Selecting among crystals that contain tungsten by longitudinal speed of sound

The task is to find, among 10 crystals that contain tungsten, a crystal with a longitudinal speed of sound of 5.36 km/s. The tolerance is 0.10 km/s. The calculations use r2SCAN in the unnamed plane-wave code, one candidate at a time.

Earlier calculations give the mean nearest-neighbour distance of each candidate. The table lists them.

| candidate | structure | mean nearest-neighbour distance (Å) |
|---|---|---|
| WSn2 | P6_422 | 2.904 |
| AgIrWMo | Pmm2 | 2.755 |
| Al6CuW | P4/mmm | 2.705 |
| VWSi4 | Cmmm | 2.566 |
| WMo3N4 | P-6m2 | 2.160 |
| TaCuW2 | P4mm | 2.695 |
| ReW3 | P4_2/mmc | 2.581 |
| W2MoC3 | P-6m2 | 2.196 |
| WMoB | P3m1 | 2.163 |
| WMoGe | R3m | 2.668 |

We use a rule from earlier results for crystals that contain tungsten. In these crystals, the longitudinal speed of sound mostly falls as the mean nearest-neighbour distance rises. So a larger mean nearest-neighbour distance points to a lower longitudinal speed of sound. The first candidate is VWSi4. Its longitudinal speed of sound comes out at 7.77 km/s. The value is too high. We therefore choose a crystal with a larger mean nearest-neighbour distance. That crystal is WSn2, with 2.904 Å. It gives 4.56 km/s. A linear estimate from the last two results points to a mean nearest-neighbour distance of about 2.820 Å. The closest remaining candidate is AgIrWMo, with 2.755 Å. Its result is 5.22 km/s. By a straight line through the last two results, the target lies near a mean nearest-neighbour distance of 2.723 Å. We take Al6CuW, whose mean nearest-neighbour distance of 2.705 Å is closest among those left. It gives 5.38 km/s. This is within the tolerance of the target. This crystal is the one we were looking for.